# The defect formation energy of hydrogen interstitials in crystals that contain carbon: selection of a crystal with the wanted value

Sought is the crystal among 13 hydrogen interstitials in crystals that contain carbon with a defect formation energy of 1.2 eV, within 0.1 eV. The defect formation energy is calculated one candidate at a time with PBE in VASP. Earlier calculations give the following values of maximum shift of a host atom for the candidates.

| candidate | crystal structure | defect | max. shift of a host atom (Å) |
|---|---|---|---|
| Hf2Ta3C5 | R-3m | H interstitial, cell of 31 atoms | 0.1 |
| Si5SnC6 | P31m | H interstitial, cell of 37 atoms | 0.5 |
| Ti8C5 | R-3m | H interstitial, cell of 27 atoms | 0.0 |
| Si5GeC6 | P3m1 | H interstitial, cell of 49 atoms | 0.6 |
| HfC | rock salt | H interstitial, cell of 33 atoms | 0.1 |
| Hf5CN4 | I4/m | H interstitial, cell of 31 atoms | 0.1 |
| LaC2 | I4/mmm | H interstitial, cell of 25 atoms | 0.1 |
| NbSiC2 | P6_3mc | H interstitial, cell of 33 atoms | 0.0 |
| HfWCN | P3m1 | H interstitial, cell of 37 atoms | 0.1 |
| Ta2VC3 | P-3m1 | H interstitial, cell of 25 atoms | 0.2 |
| TiSiC2 | P6_3mc | H interstitial, cell of 33 atoms | 0.8 |
| HfTi2CN2 | I4/mmm | H interstitial, cell of 31 atoms | 0.2 |
| Si2GeC | P-4m2 | H interstitial, cell of 33 atoms | 1.4 |

For hydrogen interstitials in crystals that contain carbon, earlier calculations indicate that the defect formation energy is mostly higher where the maximum shift of a host atom is larger. Candidates are selected with this in mind.

1. A defect formation energy of 0.9 eV is obtained for the H interstitial in HfC, the first candidate.
2. This is too low, so a crystal with a larger maximum shift of a host atom is taken next: the H interstitial in Ta2VC3, with 0.2 Å. It gives 1.1 eV.

With two runs made in total, this crystal is identified as the one sought.